We want the biaxial strain in the (0001) plane at which NaNbO3 (R3m) has a density of 4.222 g/cm³, give or take 0.006 g/cm³, and find it with PBE in Quantum ESPRESSO. The runs are restricted to 0, +0.8, +1.6 and +2.4 %. No other settings can be used.

Starting at +2.4 %, the result is 4.136 g/cm³.

The value so far is too low. Since stretching a crystal usually lowers its density, the next run moves to +1.6 %, which gives 4.179 g/cm³.

Drawing a straight line through the last two results puts the target at roughly +0.80 %. We therefore run at +0.8 %, the closest setting available, and get 4.221 g/cm³.

This meets the target of 4.222 g/cm³ within the tolerance, so no further runs are needed.